Pressure needed for a target volume per atom in ScInN2 (R-3m)

At which pressure does the volume per atom of ScInN2 (R-3m) reach 12.110 Å³, within 0.020 Å³? Calculations with PBE in the unnamed code answer this. The data set covers 0, 2, 4, 6 and 8 GPa and no other settings.

We start at 4 GPa. This gives 11.988 Å³. Because pressure lowers the volume per atom, a value that is too low calls for a move to 2 GPa. The run with 2 GPa gives 12.114 Å³. The target is met within the tolerance. The search ends after two runs.